## Finding a crystal with a chosen minimum direct gap among crystals that contain selenium

Out of 11 crystals that contain selenium, the goal is one with a minimum direct gap of 1.760 eV, within 0.030 eV. Candidates are calculated one after another with SCAN in VASP 6.6.1. Before these calculations, the structures had been relaxed with a different method, r2SCAN+rVV10.

For each candidate the mean atomic mass is already available:

```
candidate          mean atomic mass (u)
Ge8Te3Se4S (Pm)                    82.0
W3Te4Se2 (P3m1)                   135.5
Ge4SnTe4Se (R3m)                   99.9
Mn2P2Se3S3 (R3)                    50.5
W2Mo2Te5Se2S (Cm)                 115.6
Ge4TeSe2S (Pm)                     76.0
WMoSe4 (P-6m2)                     99.3
Sn2TeSe (Pmn2_1)                  111.0
SnSe (Pnma)                        98.8
Mo4Te4Se3S (Cm)                    96.9
Pb2TeSe (Pmn2_1)                  155.2
```

Among crystals that contain selenium, a higher mean atomic mass has mostly gone together with a smaller minimum direct gap in earlier results, and we can use that to pick candidates.

I started with Ge8Te3Se4S, which gives 0.772 eV. That is too low, so the next candidate should have a lower mean atomic mass: Mn2P2Se3S3, with 50.5 u. It gives 1.761 eV. So this crystal is the one, found after two runs.